Selection of a crystal from point defects in crystals that contain scandium by its defect formation energy

This section identifies a crystal among 12 point defects in crystals that contain scandium whose defect formation energy equals 9.1 eV within 0.3 eV. Each candidate is calculated in turn with PBE in VASP 6.6.1.

Earlier calculations provide the outward shift of the neighbours of each candidate, listed in the following table.

\begin{tabular}{lrrr}
\hline
candidate & crystal structure & defect & mean outward shift of neighbours (Å) \\
\hline
ScGaInN3 & P3m1 & In-on-Ga antisite, cell of 24 atoms & 0.14 \\
YSc3AlN5 & R3m & N vacancy (site 3 of 5), cell of 29 atoms & 0.11 \\
ScFeBi2O6 & R3 & Bi vacancy (site 1 of 2), cell of 29 atoms & 0.20 \\
YSc2InN4 & Pmm2 & Y vacancy, cell of 31 atoms & 0.13 \\
Sc3In2N5 & C2/m & N vacancy (next to 4 In and 2 Sc), cell of 29 atoms & 0.02 \\
Na3Sc3Ag6As4P2 & P321 & P vacancy, cell of 35 atoms & -0.08 \\
ScCrO3 & R3c & Sc-on-Cr antisite, cell of 40 atoms & 0.07 \\
YScAlN3 & P3m1 & Al vacancy, cell of 23 atoms & 0.14 \\
Sc3Al4GaN8 & R-3m & N vacancy (next to 3 Al and 3 Sc), cell of 31 atoms & 0.05 \\
Y3Sc2AlN6 & P3m1 & Sc vacancy (site 2 of 2), cell of 35 atoms & 0.17 \\
ScAlCu2O4 & P2/m & Sc vacancy, cell of 31 atoms & 0.16 \\
ScRuP & P-62m & Ru vacancy, cell of 26 atoms & -0.01 \\
\hline
\end{tabular}

We select candidates using earlier results for point defects in crystals that contain scandium, in which a larger outward shift of the neighbours mostly accompanies a higher defect formation energy.

1. The search begins with the Sc-on-Cr antisite in ScCrO3, which yields -3.6 eV.
2. Since the result is too low, the next candidate has a larger outward shift of the neighbours. The Sc vacancy in Y3Sc2AlN6 (0.17 Å) gives 9.3 eV.

This crystal fulfils the criterion, which concludes the search.